### Selecting from crystals of space group P-6m2 by minimum direct gap

One candidate at a time, the minimum direct gap is calculated with PBE+D4 in CP2K 2026.2 until one of 11 crystals of space group P-6m2 gives 1.1 eV within 0.1 eV.

Candidates with their known mean atomic mass:

```
candidate  mean atomic mass (u)
GaInTe2                     110
GaSe                         74
InTe                        121
GaTe                         99
La2Se2S                      94
GaBPN                        31
Mg3ZnS4                      33
AlBN2                        16
Ga2SeS                       63
In2SeS                       85
Mg2PCl                       29
```

For crystals of space group P-6m2, mean atomic mass and minimum direct gap have mostly moved in opposite directions in earlier results: a higher mean atomic mass, a smaller minimum direct gap. Candidates are picked accordingly.

Starting with GaTe, the minimum direct gap comes out as 0.4 eV. Being below the target, this result points to a crystal with a lower mean atomic mass. Ga2SeS, whose mean atomic mass is 63 u, gives 1.0 eV. The target was 1.1 eV, and this crystal meets it. Search stopped after two runs.